At which share of Pb replaced by Sn does the density of PbSe (rock salt) reach 5.976 g/cm³, within 0.100 g/cm³? We answer this with TPSS calculations in VASP. Runs are possible only at 0, 25, 50, 75 and 100 %, so the answer is limited to these settings.

A first run at 0 % yields 7.981 g/cm³. Run one was made at the edge of the available settings. Its value was too high, which leaves settings on one side only. Setting 25 % comes next and gives 7.503 g/cm³. Since the last step fell short, we go on to 50 %, which returns 7.009 g/cm³. The last step went the right way but not far enough, so we continue to 100 %. It gives 5.987 g/cm³. Four runs were needed. The final run at 100 % gives 5.987 g/cm³, which meets the target.

Every run described above appears in the following table, in order of execution.

| share replaced (%) | density (g/cm³) |
|---|---|
| 0 | 7.981 |
| 25 | 7.503 |
| 50 | 7.009 |
| 100 | 5.987 |